# Setting the band gap of BeSiAs2 (I-42d) by varying the thickness of a film with (110) faces

The task is to find the thickness of a film with (110) faces at which BeSiAs2 (I-42d) has a band gap of 1.65 eV, to within 0.04 eV. Each run uses LAK in VASP 6.6.1. The crystal structures had been relaxed with r2SCAN before these calculations. Runs can only be done at 3.8, 7.5, 11.3 and 15.1 Å. Nothing in between is available.

The search begins at 7.5 Å, with a result of 0.90 eV.
With the value too low and no trend from one run, the next calculation at 11.3 Å gives 0.87 eV.
The value moved away from the target. Turning to the other side, at 3.8 Å, gives 1.63 eV.
That is close enough to the target of 1.65 eV, so the search stops here after three runs.